For Mo3Si (Pm-3n), the question is which biaxial strain in the (110) plane gives a volume per atom of 14.695 Å³ within 0.030 Å³. Each run is a PBE calculation in VASP. The entries for this crystal cover -3, -2, -1 and 0 % and no other settings.

A first calculation at 0 % yields 14.765 Å³.

The value so far is too high. Since stretching a crystal usually gives it more volume, the next run uses −2 %, which gives 14.428 Å³.

Between −2 % and 0 % lies the target. At −1 %, the result is 14.594 Å³.

Settings −1 % and 0 % are adjacent and their results enclose the target of 14.695 Å³. Neither lies within the tolerance, so the search ends without a match. The nearest result is 14.765 Å³, from 0 %. Interpolating linearly gives about −0.4 %.